The Fermi velocity of crystals of space group Cmmm: finding a suitable crystal

The problem is to find which of 12 crystals of space group Cmmm has a Fermi velocity of 4.20 ×10⁵ m/s, within 0.30 ×10⁵ m/s. The Fermi velocity is calculated with PBE in FLEUR, for one candidate at a time. The crystal structures used here had previously been relaxed with LDA.

The known values of the mean atomic mass for the candidates are given in the following table.

```
candidate	mean atomic mass (u)
LiAg3	82.6
TaW	182.4
TaSi	104.5
CoRu3	90.5
AgAuSb2	137.1
VSi	39.5
HfSi	103.3
Ag3Pd	107.5
MnFe3	55.6
Ag3Au	130.1
CoMo3	86.7
ZrSi	59.7
```

Since earlier results for crystals of space group Cmmm show that a higher mean atomic mass mostly accompanies a higher Fermi velocity, we let the mean atomic mass guide the choice. The first calculation, for Ag3Au, yields a Fermi velocity of 12.13 ×10⁵ m/s. The value lies above the target, which points to a crystal with a lower mean atomic mass. For VSi, with 39.5 u, the result is 4.37 ×10⁵ m/s. This crystal is therefore the one sought, and the search ends here.